The search covers 12 crystals of space group I4/mmm that contain carbon. Target: a formation energy of -0.651 eV/atom, within 0.030 eV/atom. Each run is one PBE calculation in GPAW for one candidate.

Earlier calculations give the mean nearest-neighbour distance of each candidate:

```
candidate	mean nearest-neighbour distance (Å)
LaC2	1.743
Ta2MoC3	2.193
Ta2NbC3	2.222
MoC2	1.671
HfTi2C3	2.156
LuNi2B2C	1.849
Ti2WC3	2.151
YPd2B2C	1.932
Ta2VC3	2.155
BaC2	1.841
CaSc2CO2	2.236
Ta2WC3	2.210
```

Earlier results for crystals of space group I4/mmm that contain carbon show that a larger mean nearest-neighbour distance mostly goes with a lower formation energy. This guides the choice.

For YPd2B2C, the first candidate, the formation energy is -0.514 eV/atom. This is too high. So the next crystal should have a larger mean nearest-neighbour distance. We take Ta2VC3, with mean nearest-neighbour distance 2.155 Å. It gives -0.570 eV/atom. Since the result is too high, we choose a crystal with a larger mean nearest-neighbour distance. This is Ta2MoC3, at 2.193 Å. Its result is -0.410 eV/atom. For Ta2MoC3, the value moved the wrong way. The mean nearest-neighbour distance alone does not decide the result. We continue. Since the result is too high, we choose a crystal with a larger mean nearest-neighbour distance. This is CaSc2CO2, at 2.236 Å. Its result is -2.003 eV/atom. A straight line through the last two results reaches the target at a mean nearest-neighbour distance near 2.200 Å. The closest candidate still left is Ta2WC3 (2.210 Å), which gives -0.365 eV/atom. Above the target. Next candidate: Ta2NbC3, with a larger mean nearest-neighbour distance of 2.222 Å. Result: -0.657 eV/atom. The result is within the tolerance of the target. We have found the crystal.